### Screening crystals that contain copper for a target formation energy

Among 13 crystals that contain copper, we look for one whose formation energy lies within 0.04 eV/atom of −0.35 eV/atom. The calculations use SevenNet 0.13.0 at the SevenNet-0 level, one candidate at a time.

Values of mean nearest-neighbour distance from earlier calculations are available for all candidates:

```
candidate,mean nearest-neighbour distance (Å)
CuBiO2 (Immm),1.94
CuMo3 (R-3m),2.67
Ta2CuRh (I4/mmm),2.80
Al2CuAg (Cm),2.61
Mg2CuAgAs2 (P-4m2),2.70
FeCu2SiTe4 (Fmm2),2.59
CuIrWMo (Pmm2),2.65
CuPt (C2),2.65
LiGaInCuO4 (P3m1),1.90
LuZnCuAs2 (P3m1),2.56
Al2NiCu (Cm),2.48
Fe2Co3Cu2Pt7 (P4mm),2.65
Co2CuRu (Cm),2.51
```

The choice of candidate is guided by earlier results for crystals that contain copper: in these, the mean nearest-neighbour distance and formation energy mostly rise together, so a larger mean nearest-neighbour distance points to a higher formation energy. For the first candidate, Co2CuRu, the result is 0.18 eV/atom. As the value exceeds the target, a crystal with a smaller mean nearest-neighbour distance is chosen next. This is CuBiO2, at 1.94 Å, and the result is −0.92 eV/atom. Too low. The next choice is Al2NiCu, whose mean nearest-neighbour distance of 2.48 Å is larger, and it yields −0.44 eV/atom. The search ends here without a match. On the basis of the results so far and the rule guiding the search, the wanted crystal should have a mean nearest-neighbour distance between 2.48 Å and 2.51 Å, but none of the candidates not yet calculated falls in that range. The closest result was that of Al2NiCu, at −0.44 eV/atom.